Picking a crystal by its band gap from among crystals of space group R3m

Which of 11 crystals of space group R3m has a band gap of 3.637 eV, within 0.090 eV? I calculated the band gap with HSE06@PBE in GPAW 26.7.0, one candidate at a time. Before these calculations, I had relaxed the crystal structures with PBEsol.

The mean atomic mass is already known for all candidates, as listed here:

```
candidate    mean atomic mass (u)
AlIn3P4                     61.92
KNO3                        20.22
Na2Li2SeS                   28.48
ZrSi3GeSnN8                 34.21
In2BrN                      80.89
Pt4TeS7                     94.36
InAgS2                      71.70
GeSn2N4                     52.30
ZnCdTeSe                    96.09
ZnCd3SeS3                   72.22
AgBiTeSe                   130.86
```

Earlier results offer a useful hint for crystals of space group R3m. Those with a higher mean atomic mass mostly have a smaller band gap, so I chose with that in mind.

I began with AgBiTeSe and got 1.238 eV. Falling short of the target, I turned to a crystal with a lower mean atomic mass, AlIn3P4 at 61.92 u. It gives 1.801 eV. That is too low, so next comes a crystal with a lower mean atomic mass: KNO3, with 20.22 u. It gives 5.173 eV. A linear estimate points to a mean atomic mass of roughly 39.22 u. Among the remaining crystals, ZrSi3GeSnN8 is closest at 34.21 u, and its result is 2.207 eV. By a straight line through the last two points, the target should lie at a mean atomic mass near 27.46 u. I chose Na2Li2SeS (28.48 u) and got 3.604 eV. This is the crystal I was looking for, and the search ends after five runs.